### Search over the biaxial strain in the (0001) plane for a target minimum direct gap of GaInP2 (P3m1)

For GaInP2 (P3m1), the biaxial strain in the (0001) plane giving a minimum direct gap of 0.71 eV (within 0.01 eV) is determined by a series of vdW-DF-cx runs in SIESTA. Prior to these calculations, the structures had been relaxed with r2SCAN. Calculations are available for -1.5, -0.75, 0, +0.75 and +1.5 % only.

At 0 %, the first run yields 0.65 eV. Too low a value is obtained, so a second run is made at -1.5 % to establish the direction. The result is 0.76 eV.

A linear estimate from the last two runs places the target at about -0.82 %, so the nearest available setting, -0.75 %, is used. It gives 0.71 eV. This is within the tolerance, and the search is ended.